The target is a maximum zone-centre phonon frequency without LO shift of 275.1 cm⁻¹ within 6.0 cm⁻¹. Candidates are 12 crystals that contain antimony, calculated successively with LDA in CP2K. Already known for all candidates is the mean atomic mass, shown below.

| candidate | mean atomic mass (u) |
|---|---|
| SnSb2Te2Se2 (R-3m) | 111 |
| SnBiSbTe4 (P2_1/m) | 137 |
| Ca2CdSb (Amm2) | 79 |
| GaSb (wurtzite) | 96 |
| InBiSb2Te6 (R3m) | 133 |
| Sb4TeSe5 (Cm) | 101 |
| Al2SbAs (P4/mmm) | 63 |
| Zn2SbI (P3m1) | 95 |
| ZnGeSb2 (I-42d) | 95 |
| Al2InSb3 (P3m1) | 89 |
| In3Sb2P (Imm2) | 103 |
| B3SbAsP (P3m1) | 43 |

Earlier results for crystals that contain antimony show that a higher mean atomic mass mostly goes with a lower maximum zone-centre phonon frequency without LO shift, which guides the choice.

The calculation begins with B3SbAsP and yields 771.7 cm⁻¹. The value is too high. SnSb2Te2Se2, with a higher mean atomic mass (111 u), gives 166.1 cm⁻¹. Joining the last two results by a straight line gives a mean atomic mass of about 99 u for the target. Sb4TeSe5, with 101 u, is nearest and gives 200.3 cm⁻¹. From a straight line through the last two points, the target lies at a mean atomic mass near 79 u. We calculate Ca2CdSb (79 u) and obtain 183.1 cm⁻¹. Contrary to the rule of thumb, Ca2CdSb moved the result away from the target. The mean atomic mass alone does not decide, and the search goes on. To raise the result, the next candidate has a lower mean atomic mass: Al2SbAs at 63 u, yielding 272.7 cm⁻¹. The search stops here: this is the crystal sought.